The task is to tune the pressure for CaMoO3 (cubic perovskite) until its lattice parameter a is 3.88 Å, give or take 0.01 Å. Each run is a PBE calculation in Quantum ESPRESSO. Runs are possible only at 0, 3, 6 and 12 GPa.

The search begins at 0 GPa, where the value is 3.95 Å. We try 6 GPa next, because the value is too high and pressure usually shortens the lattice parameters. The run gives 3.91 Å. Draw a straight line through the last two points. It hits the target near 10.5 GPa. The next run is at 12 GPa and gives 3.88 Å. The tolerance is met, and no further run is needed.